The question is at which biaxial strain in the (0001) plane the in-plane stress of Na3Sb (P6_3/mmc) comes to 0.5 GPa, within 0.1 GPa. The runs use PBE+D3(BJ) in the unnamed plane-wave code. Runs are possible only at -1.5, -0.75, +0.75 and +1.5 %.

The first run, at +1.5 %, gives 0.9 GPa. The value is too high. We know that more stretching needs more tensile stress. So we move to −0.75 %. The result is −0.5 GPa. Drawing a straight line through the last two results points to about +0.86 %. The next run is at +0.75 %, the nearest possible. It gives 0.5 GPa. The result is close enough to the target. No further run is needed.